# In2Ge2O7 (C2/m): adjusting pressure to reach a required minimum direct gap

Problem: determine the pressure that gives In2Ge2O7 (C2/m) a minimum direct gap of 3.751 eV ± 0.030 eV. Method: HSE06@PBE, as run in GPAW 26.7.0. All calculations used structures previously relaxed with PBE. For this question, the available settings are 0, 2.5, 5, 7.5 and 10 GPa only.

The search starts at 2.5 GPa. The result there is 3.602 eV. The value is below the target. Since a single point gives no direction, a second run follows at 7.5 GPa. It gives 3.878 eV.

From a linear estimate based on the last two runs, the target should be reached at roughly 5.2 GPa. The nearest available setting is 5 GPa, so the next run is made there. It gives 3.748 eV. The target is reached within the tolerance after three runs, and the search ends here.